The aim here is to find the strain along [100] under uniaxial stress for which Au3PdSn4 (P2/m) has a transverse strain of 0.286 %, within 0.070 %, using PBE calculations in VASP. Runs are limited to -2, -1, +1 and +2 %, and no intermediate settings are available.

We begin at −2 %, which gives 0.640 %. Physically, a crystal that is stretched in one direction usually shrinks across it. As the value so far is too high, the next run was made with −1 %, which yields 0.306 %. The deviation from the target is now within the tolerance. In all, two runs were made.